A hunt through crystals that contain lanthanum for a given static permittivity

This search runs through 8 crystals that contain lanthanum, one r2SCAN+D3(BJ)-ATM calculation in the unnamed code at a time, until a static permittivity of 9.2, within 0.9, turns up.

The table below shows the band gap of every candidate, taken from earlier calculations.

```
candidate          band gap (eV)
LaBr2Cl (Pm)                3.74
Ba2LaTaO6 (R-3)             4.22
LaAgO2 (P6_3/mmc)           3.33
LaCuO2 (P6_3/mmc)           2.75
LaCl3 (P6_3/m)              4.39
LaLuSe3 (Pnma)              2.19
KLaZnH6 (P3m1)              1.93
La2Si2O7 (P2_1/m)           5.52
```

For crystals that contain lanthanum, earlier results link the two properties in opposite directions: where the band gap is larger, the static permittivity is mostly lower. That pattern steers the search.

We begin with KLaZnH6, which gives 31.1.

That is too high, so we pick a crystal with a larger band gap: LaCl3, with 4.39 eV. It gives 8.9.

The result meets the target of 9.2, so this crystal is the answer.